Which of 11 crystals that contain caesium has a bulk modulus of 26 GPa, within 1 GPa? The bulk modulus is calculated with PET-MAD-S 1.6 in UPET, one candidate at a time. The volume per atom of each candidate, known from earlier calculations:

| candidate | structure | volume per atom (Å³) |
|---|---|---|
| Cs4Hg2TeS3 | Pm | 40.18 |
| CsRbZrF6 | P3m1 | 18.47 |
| Cs2NaBiF6 | P4/mmm | 19.72 |
| Cs4Hg2Te3S | Pm | 45.97 |
| Cs2NaYCl6 | Fm-3m | 31.01 |
| Cs3RbF4 | Cmmm | 26.00 |
| Cs2Mg2SbP | P4mm | 32.37 |
| Cs2LiBi | Cmcm | 46.18 |
| Cs2PtI6 | Fm-3m | 42.39 |
| Cs2SnPbCl6 | P4/mmm | 35.54 |
| Cs2CuBiBr6 | P4/mmm | 34.84 |

The choice is guided by earlier results for crystals that contain caesium: where the volume per atom is larger, the bulk modulus is mostly lower.

Cs2PtI6 is run first and yields 9 GPa.

Too low, so next is Cs3RbF4, with its smaller volume per atom (26.00 Å³). It comes out at 25 GPa.

This crystal is the one looked for, found after two runs.